Finding the biaxial strain in the (001) plane that gives V2Cd2O7 (C2/m) a chosen density

The aim here is to find the biaxial strain in the (001) plane at which the density of V2Cd2O7 (C2/m) reaches 4.841 g/cm³, to within 0.007 g/cm³. This was done with calculations using PBEsol in VASP. Because the available runs cover just -3.6, -2.4, -1.2 and 0 %, the question can only be answered to the resolution of these settings.

A first run was made at 0 %, and the result is 4.699 g/cm³. It is known that stretching a crystal usually lowers its density. As the result up to this point was too low, this pointed towards −2.4 %, which gave 4.789 g/cm³. The last two runs, joined by a straight line, point to about −3.8 %. At −3.6 %, the closest setting to that, the value is 4.837 g/cm³. This lies close enough to the target of 4.841 g/cm³, and the search was therefore stopped after three runs.

All the calculations mentioned so far are collected in the table below, in chronological order.

| strain (%) | density (g/cm³) |
|---|---|
| 0 | 4.699 |
| −2.4 | 4.789 |
| −3.6 | 4.837 |